This example shows how to search for the strain along [100] under uniaxial stress that brings the mean nearest-neighbour distance of KLaSn2O6 (P4/mmm) to 2.1913 Å, within 0.0009 Å. Each run is a PBEsol calculation in VASP. Each calculation has to use one of the settings listed here: -2.4, -1.2, 0, +1.2 and +2.4 %.

Our first calculation is at 0 %. The result is 2.1851 Å. With the value currently too low, we can use the fact that stretching a crystal usually moves its atoms apart. This points us to +2.4 %, which gives 2.1908 Å. This lies within the tolerance, so the search is finished after two runs.